One at a time, 8 crystals that contain phosphorus are calculated with MGGAC in VASP 6.6.1 until one gives a band gap of 1.287 eV within 0.030 eV. All structures had previously been relaxed at the HSE06 level. Known values of mean atomic mass for all candidates are given in the following table.

| candidate | structure | mean atomic mass (u) |
|---|---|---|
| Al3AgAsPTe2 | I2_12_12_1 | 68.74 |
| InP | zinc blende | 72.90 |
| ZnSnP2 | I-42d | 61.51 |
| Al3AgP2Te2 | P-4m2 | 63.25 |
| BaAgP | P6_3/mmc | 92.06 |
| CdGeP2 | I-42d | 61.75 |
| BP | zinc blende | 20.89 |
| Al6Ag2As3PTe4 | Fmm2 | 71.49 |

The choice of candidates relies on a trend from earlier results for crystals that contain phosphorus: a higher mean atomic mass mostly goes with a smaller band gap. For BaAgP, the first candidate, the calculated band gap is 0.568 eV. Next is CdGeP2, whose mean atomic mass of 61.75 u is lower. Its result is 1.988 eV. From a straight line through the two latest points, the target lies near a mean atomic mass of 76.71 u. We calculate InP, at 72.90 u, and obtain 1.778 eV. Combining the completed calculations with the search criterion places the mean atomic mass of the sought crystal between 72.90 u and 92.06 u. None of the untested candidates lies within this window. Among the crystals computed so far, InP came closest, with 1.778 eV.